Which biaxial strain in the (001) plane gives NaAlH4 (I4_1/a) a static permittivity of 10.1, to within 0.1? We find out by calculating with PBE in VASP. The runs are limited to -4.5, -3, -1.5 and 0 %, and nothing in between.

The first run, at −1.5 %, gives 9.4. That lands below the target. To see which way to go, we run a second time at −4.5 % and get 10.1. This one lands close enough to 10.1, inside the tolerance, and the search ends.